The question here: at what biaxial strain in the (0001) plane does the volume per atom of Si4Ge7Sn (P3m1) reach 23.62 Å³, within 0.06 Å³? We answer it with PET-MAD-S 1.6 calculations in UPET. Keep in mind that the runs are limited to 0, +1, +2 and +3 %.

We start at 0 % and get 22.87 Å³. The current value is too low. From physics, stretching a crystal usually gives it more volume, so the search moves on to +2 %. The result is 23.63 Å³. This is within the tolerance, and no further runs are needed.